At which pressure does the mean nearest-neighbour distance of Ge6Te3Se2S (C2/m) reach 2.816 Å, within 0.004 Å? I answer this question with PBE calculations in VASP. For this question, I am limited to 0, 1.5, 3 and 6 GPa.

I begin at 6 GPa, which gives 2.750 Å.

My result is too low at this point. Since pressure usually brings the atoms closer together, the next setting should be 1.5 GPa. It gives 2.814 Å.

That meets the tolerance, and the search is complete.